Using VASP 6.6.1 with PBEsol, we look for the strain along [0001] under uniaxial stress at which the density of InSb (wurtzite) comes to 5.706 g/cm³, to within 0.007 g/cm³. Runs are possible only at -2.4, -1.2, 0, +1.2 and +2.4 %.

Starting at +2.4 % yields 5.588 g/cm³.

Next is +1.2 %, chosen because stretching a crystal usually lowers its density and the value so far is too low. It gives 5.628 g/cm³.

By a linear estimate, the target lies at about −1.1 %. Running at the nearest setting, −1.2 %, yields 5.704 g/cm³.

This falls within the tolerance, so the search for 5.706 g/cm³ ends with three runs.